Calculations with PET-MAD-S 1.6 in UPET 0.3.1 were used to determine at which strain along [010] under uniaxial stress the density of ZrHf5N6 (P2/m) came to 12.667 g/cm³, within 0.005 g/cm³. Only the settings -1, -0.5, 0, +0.5 and +1 % were available for the runs.

A first run was made at 0 % and gave 12.607 g/cm³. The result up to this point had been too low. As stretching a crystal usually lowers its density, -0.5 % lay on the side that should correct this, and it gave 12.639 g/cm³.

Drawing a straight line through the last two results placed the target near -0.94 %. The closest setting available was -1 %, and it gave 12.665 g/cm³. The search was therefore finished, having reached 12.667 g/cm³ within the tolerance.